## Finding a crystal with a chosen electron affinity among films with (11-20) faces

Which of 10 films with (11-20) faces has an electron affinity of 4.4 eV, within 0.1 eV? We calculate the electron affinity with PBE+D3(BJ) in CP2K, one candidate at a time. The atomic positions and cell shapes were relaxed in advance, using PBEsol.

Here are the values of band gap for the candidates, known from earlier calculations.

| candidate | crystal structure | film | band gap (eV) |
|---|---|---|---|
| Cd2AsCl(11-20) | R3m | 8.8 Å | 0.9 |
| AlGaInAs3(11-20) | P3m1 | 8.2 Å | 1.1 |
| GaIn2As3(11-20) | P3m1 | 6.3 Å | 0.4 |
| In2AsN(11-20) | P3m1 | 5.8 Å | 0.4 |
| CuCl(11-20) | wurtzite | 3.7 Å | 1.7 |
| Al3AsP2(11-20) | P3m1 | 9.8 Å | 0.9 |
| Hg2SeS(11-20) | P3m1 | 6.4 Å | 1.3 |
| NaSbTeSe(11-20) | R3m | 4.2 Å | 1.6 |
| Si4Ge2SnC3(11-20) | P3m1 | 3.5 Å | 0.8 |
| ZnSiCS(11-20) | R3m | 6.6 Å | 1.1 |

When choosing among films with (11-20) faces, it helps that a larger band gap has mostly gone with a smaller electron affinity in earlier results for such crystals. We let this guide the search. Starting with Si4Ge2SnC3(11-20), we find an electron affinity of 4.2 eV. That is too low, so next we take a crystal with a smaller band gap: GaIn2As3(11-20), whose band gap is 0.4 eV. It gives 4.4 eV. This is the crystal that meets the target, found after two runs.